The search described below seeks the biaxial strain in the (10-10) plane at which Co3Ni4Cu (P3m1) has a volume per atom of 10.26 Å³, within 0.02 Å³, with every run done with PBEsol in VASP 6.6.1. Runs are available at -3, -2, -1 and 0 % and at no other settings, which means the setting in question can only be one of these.

At 0 %, the first value obtained is 10.51 Å³.

It is known that stretching a crystal usually gives it more volume. With the current value too high, this pointed the search toward -2 %, and the run there gave 10.26 Å³.

This lies within the tolerance, so the search ends here after two runs.